### Finding the pressure that gives GaN (zinc blende) a chosen mean nearest-neighbour distance

For GaN (zinc blende), we look for the pressure that gives a mean nearest-neighbour distance of 1.966 Å, accepting a deviation of 0.001 Å. The runs are done with VASP at the LAK level. The runs can only be carried out at the following settings: 0, 1.5, 3 and 4.5 GPa.

Run 1 is made at 0 GPa. Result: 1.971 Å. Known from physics: pressure usually brings the atoms closer together. With the current value too high, the search moves to 1.5 GPa and obtains 1.966 Å. The target is reached within the tolerance after two runs, and the search is complete.